We look for a crystal among 8 crystals that contain indium whose elastic constant C44 is 12.8 GPa, within 2.0 GPa. The elastic constant C44 is calculated with SevenNet-0, using SevenNet, for one candidate after the other.

Earlier calculations give the formation energy for every candidate, as shown in the following table.

```
candidate    structure  formation energy (eV/atom)
HfNbIn2Si2       P-3m1                       0.099
InAg2Au         P4/mmm                      −0.106
InCu2Sb          P-6m2                      −0.009
Zr3HfAlInN2       P3m1                      −1.101
MgIn2SnO6        P-6m2                      −1.705
TaInSi2O8        I-4m2                      −2.491
KIn2AgSe2        P-3m1                      −0.570
ScGa2InS6           R3                      −0.822
```

The choice of candidate is guided by earlier results for crystals that contain indium, in which a higher formation energy mostly came with a lower elastic constant C44.

1. A first calculation for MgIn2SnO6 gives 54.9 GPa.
2. Since the result is above the target, we look for a higher formation energy. InAg2Au, at −0.106 eV/atom, gives 8.8 GPa.
3. The value lies below the target. We therefore choose a crystal with a lower formation energy, namely KIn2AgSe2 (−0.570 eV/atom), which gives 11.8 GPa.

This result meets the tolerance, so this crystal is the one we wanted.